### Choosing the biaxial strain in the (001) plane for a desired band gap in Mg4ZnCdO6 (Pm)

The target is a band gap of 4.284 eV for Mg4ZnCdO6 (Pm), with a tolerance of 0.005 eV, and the setting to be varied is the biaxial strain in the (001) plane. The calculations are done with mBJ in VASP. Before these calculations, the structures were relaxed with a different method, r2SCAN. Runs can be carried out only at -1, -0.5, 0, +0.5 and +1 %, so the answer has to be found among these settings.

The first calculation, at 0 %, gives 4.314 eV. The result so far is too high, but with only one point the direction of change is not yet known. A second run at +0.5 % gives 4.287 eV. This is close enough to the target to end the search, which took two runs in total.